**Finding the uniaxial strain along z that gives MgS (rock salt) a chosen minimum direct gap**

Which uniaxial strain along z gives MgS (rock salt) a minimum direct gap of 3.30 eV, within 0.02 eV? We find out by calculation with PBE in the unnamed code. Runs are available only at -3, -2.5, -1.5, -1, -0.5, 0, +0.5, +1, +1.5, +2, +2.5 and +3 %.

The first run, at 0 %, gives 3.61 eV. Too high so far. We cannot yet tell which way to move. The second run, at +2.5 %, yields 3.35 eV. The last two runs define a straight line. That line hits the target at roughly +2.98 %. The run at +3 %, the nearest setting, gives 3.30 eV. That result is close enough to the target of 3.30 eV. The search stops here.